Goal: the biaxial strain in the (001) plane that brings the strain normal to the plane of NiPd2PtSi4 (Pm) to 2.31 %, within 0.20 %. Each run is a calculation with LDA in Quantum ESPRESSO. For reference, the settings that can be run are -2, -1, +1 and +2 %. Values in between cannot be computed directly.

Starting at −1 %, the calculation gives 1.14 %. The value so far is too low. Since a crystal that is stretched in a plane usually gets thinner across it, the next run moves to −2 %, which gives 2.39 %. This meets the target of 2.31 % within the tolerance, which ends the search.